Among 13 crystals that contain magnesium, one with a band gap of 1.153 eV, within 0.050 eV, is sought. The band gap is calculated for one candidate after another with LDA+U in Quantum ESPRESSO. Structures relaxed previously with PBEsol were used for these calculations. Values of the mean atomic mass are known for all candidates and are summarised below.

| candidate | mean atomic mass (u) |
|---|---|
| MgZnCdO3 (Cm) | 41.68 |
| MgVO2 (C2/m) | 26.81 |
| MgZnO2 (R-3m) | 30.42 |
| MgVSe2 (C2/m) | 58.30 |
| MgZnCdO3 (P1) | 41.68 |
| MgVO3 (Cmcm) | 24.65 |
| MgZnO2 (P3m1) | 30.42 |
| Mg4CdSe3S2 (I-4m2) | 51.07 |
| MgCdTe2 (P3m1) | 97.98 |
| MgZnTe2 (P3m1) | 86.22 |
| MgZnO2 (Fmm2) | 30.42 |
| MgMnTe2 (P3m1) | 83.61 |
| MgV2ZnO6 (Amm2) | 28.76 |

The choice is guided by earlier results for crystals that contain magnesium, in which those with a higher mean atomic mass mostly have a smaller band gap.

The first candidate is MgZnO2 (R-3m), for which a band gap of 2.802 eV is obtained. The value lies above the target. The next candidate, MgCdTe2, has a higher mean atomic mass (97.98 u) and yields 1.167 eV. This crystal matches the target of 1.153 eV, and the search is stopped.